**Screening crystals of three elements by longitudinal speed of sound**

The question now is which of 10 crystals of three elements has a longitudinal speed of sound of 3.564 km/s, to within 0.060 km/s. I calculate the longitudinal speed of sound with PET-OMat-S in UPET, one candidate at a time. I start from the mean nearest-neighbour distance of the candidates, which is known from earlier calculations:

| candidate | mean nearest-neighbour distance (Å) |
|---|---|
| YHfFe4 (F-43m) | 2.643 |
| FeCo2Pd (P-6m2) | 2.509 |
| CaMg2As2 (P-3m1) | 2.751 |
| TaVNi6 (Pmm2) | 2.482 |
| CoNi3Pt2 (C2/m) | 2.550 |
| Co3Cu3Pt2 (P4mm) | 2.549 |
| Mn3Fe8Co (R32) | 2.410 |
| KMgSb (P4/nmm) | 3.180 |
| InPd6Sn (Fm-3m) | 2.855 |
| CoSnF6 (Fm-3m) | 2.003 |

Among crystals of three elements, a larger mean nearest-neighbour distance has mostly gone with a lower longitudinal speed of sound in earlier results, so I let that steer the search.

1. I start with FeCo2Pd, whose longitudinal speed of sound comes out at 4.880 km/s.
2. That is too high, so I turn to a crystal with a larger mean nearest-neighbour distance: InPd6Sn, at 2.855 Å. It gives 4.291 km/s.
3. The result is too high. The next candidate should have a larger mean nearest-neighbour distance, so I take KMgSb, with 3.180 Å, and obtain 3.592 km/s.

This is close enough to the target of 3.564 km/s, so I stop here with this crystal after three runs.